For NaMgHBr2 (Pmmm) we are looking for the pressure that gives a lattice parameter c of 7.35 Å, with a tolerance of 0.01 Å. The calculations use PBEsol in VASP. The list of possible settings is short: 0, 0.5, 1, 1.5 and 2 GPa. Nothing outside that list can be run.

At 0 GPa, our first calculation comes out at 7.44 Å.
The value so far is too high. We know that pressure usually shortens the lattice parameters, so the next setting should be on the side this points to. That is 0.5 GPa, and it gives 7.41 Å.
If we draw a straight line through the last two points, it hits the target near 1.50 GPa. So we run at 1.5 GPa, the closest available setting, and get 7.35 Å.
Close enough, so no further runs are needed.